The target is a band gap of 3.632 eV, with a tolerance of 0.100 eV, among 12 crystals that contain zirconium. Each candidate is calculated in turn with PBEsol in GPAW 26.7.0. From earlier calculations, the candidates have the following values of the formation energy.

| candidate | structure | formation energy (eV/atom) |
|---|---|---|
| ZrGeO4 | C2/m | −2.5346 |
| ZrHfGe2O8 | Cm | −2.5341 |
| ZrHfGeSe6 | P3m1 | −0.6967 |
| ZrHfC2 | Pmmn | −0.9719 |
| SrZr2SnO6 | P4/mmm | −2.8661 |
| ZrHf2Pb3O9 | Amm2 | −2.5517 |
| ZrSO | I-4m2 | −1.9836 |
| ZrTi3N4 | Pm-3m | −1.8555 |
| ZrSiO4 | F-43m | −3.0024 |
| BaZrS3 | P6_3/mmc | −1.8392 |
| ZrNb3 | P2/m | 0.0625 |
| Zr2CdHgS6 | R32 | −1.0107 |

For crystals that contain zirconium, earlier results suggest that the band gap is mostly smaller where the formation energy is higher. Candidates are chosen with this in mind.

1. First in line is ZrSiO4, with a band gap of 5.042 eV.
2. The result exceeds the target. Moving to a higher formation energy, the next candidate is ZrHfGe2O8 (−2.5341 eV/atom), which gives 3.562 eV.

Here the search is complete. This is the crystal that matches 3.632 eV.